**InTe (single layer): adjusting share of In replaced by Ga to reach a prescribed in-plane Young's modulus**

Calculations with r2SCAN, performed in the unnamed code, are used to determine the share of In replaced by Ga at which the in-plane Young's modulus of InTe (single layer) equals 45 N/m to within 1 N/m. Calculations are available only at the following settings: 0, 25, 50, 75 and 100 %.

A first calculation is made at 50 % and returns 52 N/m. The value is too high. Since one run alone does not indicate the direction, a further calculation is performed at 100 %. It yields 63 N/m. According to a linear estimate based on the last two runs, the target should be met at about 18 %. At 25 %, the nearest setting that can be used, the result is 48 N/m. A straight line through the last two results reaches the target at about 10 %. The nearest available setting, 0 %, gives 45 N/m. The target of 45 N/m is thereby met within the tolerance, and the search stops here.